## Target band gap within crystals that contain indium

This entry searches 10 crystals that contain indium for a band gap of 0.20 eV. A deviation of 0.05 eV is accepted. Each candidate is calculated in turn with AM05 in VASP 6.6.1. Before these calculations, all structures were relaxed with PBE.

The table gives the known mean atomic mass for every candidate.

| candidate | structure | mean atomic mass (u) |
|---|---|---|
| GaIn3P4 | Cm | 67.26 |
| Al2Ga2InSb2As3 | Cm | 77.65 |
| La2Ga5In5Pt | I-4m2 | 107.36 |
| CuInS2 | Pmn2_1 | 60.62 |
| AlIn5P6 | Cm | 65.58 |
| YGaIn2O6 | R3 | 48.43 |
| ScAl2In3N6 | P31m | 43.95 |
| YSc6InN8 | C2/m | 36.59 |
| In2S3 | R-3c | 65.16 |
| In3Sb | Pmm2 | 116.55 |

Among crystals that contain indium, a higher mean atomic mass mostly goes with a smaller band gap. This rule comes from earlier results. It is used to pick the next candidate.

The first candidate is ScAl2In3N6. Its band gap comes out as 1.26 eV.

The value is too high. The search moves to a higher mean atomic mass. For GaIn3P4, with 67.26 u, the result is 0.48 eV.

The last two results, joined by a straight line, suggest a mean atomic mass of about 75.63 u. Among those left, Al2Ga2InSb2As3 (77.65 u) is closest, and it gives 0.22 eV.

This is the crystal sought. The search stops after three runs.